Candidates come from a set of 11 crystals that contain chlorine, and PBE0@PBE calculations in GPAW give the minimum direct gap of each in turn until one reaches 7.32 eV, within 0.20 eV. The crystal structures come from a prior relaxation with PBE. The mean atomic mass of each candidate is already known and appears in the table below.

| candidate | mean atomic mass (u) |
|---|---|
| KCdCl3 (cubic perovskite) | 51.57 |
| NaCl (rock salt) | 29.22 |
| CsKSnCl6 (F-43m) | 55.94 |
| GaHgS2Cl (P2/m) | 73.98 |
| Na3Li2Cl5 (C2/m) | 26.01 |
| Li2HClO (Pnma) | 13.27 |
| Y4PClO4 (P2/m) | 48.60 |
| NaAgCl2 (P4/mmm) | 50.44 |
| CsPbCl3 (Pnma) | 89.29 |
| LaClO (P4/nmm) | 63.45 |
| Rb3BrCl2 (P-3m1) | 67.87 |

Among crystals that contain chlorine, a higher mean atomic mass mostly goes with a smaller minimum direct gap, according to earlier results. The search uses this to choose among the candidates.

The first candidate is Rb3BrCl2, with a minimum direct gap of 6.54 eV. To bring the result up toward the target, we choose a lower mean atomic mass: CsKSnCl6 with 55.94 u, giving 4.63 eV. For CsKSnCl6, the rule of thumb fails: the result moves away from the target. The mean atomic mass is therefore only a rough guide, and we keep searching. Since the value is too low, the next choice is Na3Li2Cl5, with a lower mean atomic mass of 26.01 u. The calculation returns 7.36 eV. This meets the target of 7.32 eV, and the search stops after three runs.